The task is to find the biaxial strain in the (001) plane at which SrHf2PbO6 (Pmm2) has a minimum direct gap of 3.02 eV, within 0.03 eV, using PBE calculations in VASP. Not every setting is open to calculation. Runs can be carried out at -3, -1.5, 0, +1.5 and +3 % only.

At 0 %, the starting point, the result is 3.37 eV. That is too high, and one run does not show which way to go, so a second run is made at +1.5 %. It gives 3.20 eV.

A linear estimate puts the target at about +3.1 %. With +3 % as the closest available setting, the calculation returns 3.03 eV. With that, the target of 3.02 eV is met within the tolerance after three runs.